Calculations with RPBE+D3 in GPAW, made for one candidate at a time, are to find which of 9 crystals of two elements has a band gap of 1.86 eV, within 0.20 eV. Before these calculations, the structures were relaxed with PBE.

The mean atomic mass of each candidate is already known and is listed below.

| candidate | structure | mean atomic mass (u) |
|---|---|---|
| Si3N4 | P6_3/m | 20.04 |
| AgSn2 | P6/mmm | 115.10 |
| CdO | zinc blende | 64.20 |
| Al2O3 | C2/m | 20.39 |
| CdS | wurtzite | 72.23 |
| Sn3N4 | P6_3/m | 58.88 |
| Ge3N4 | P6_3/m | 39.13 |
| In2O3 | C2/m | 55.53 |
| SiC | zinc blende | 20.05 |

Previous results for crystals of two elements show mean atomic mass and band gap mostly moving in opposite directions, those with a higher mean atomic mass having a smaller band gap. This guides the selection. For Al2O3, the first candidate, the calculated band gap is 4.41 eV. To bring the value down, a crystal with a higher mean atomic mass is needed. CdO, with 64.20 u, gives 0.00 eV. A straight line through the last two results suggests a mean atomic mass near 45.72 u. Ge3N4, at 39.13 u, is the nearest remaining candidate and yields 1.95 eV. This crystal is therefore the one sought, and the search ends.